In this section I look among 9 crystals that contain zirconium for one whose Young's modulus is 125.05 GPa, to within 10.00 GPa. Each candidate was calculated in turn with PET-MAD-S 1.6, using UPET.

I begin with the formation energy of the candidates, known from earlier calculations and given in the table below.

```
candidate,structure,formation energy (eV/atom)
Zr3V2Ru3Si,P-6,-0.435
Zr4Nb3N7,C2/m,-1.614
ZrCdAu6Se6,R3,-0.335
ZrHf2C2N,I4mm,-1.430
ZrHfSi2,P2_1/m,-0.923
Zr2Ti2NbN5,C2/m,-1.791
ZrTiN2,P4/mmm,-1.909
ZrHfTi2Si2Ge2,Pm,-0.770
Zr3HfN4,P-6m2,-1.965
```

Among crystals that contain zirconium, a higher formation energy has mostly gone together with a lower Young's modulus in earlier results, and I let this guide my choice.

I began with Zr2Ti2NbN5, for which the Young's modulus comes out as 332.76 GPa.

This is too high, so I turned to a crystal with a higher formation energy: ZrHfSi2, whose formation energy is -0.923 eV/atom. It gives 221.52 GPa.

Too high. The next choice is therefore Zr3V2Ru3Si, with a higher formation energy of -0.435 eV/atom. Its result is 126.44 GPa.

The search is over: this is the crystal that meets the target of 125.05 GPa.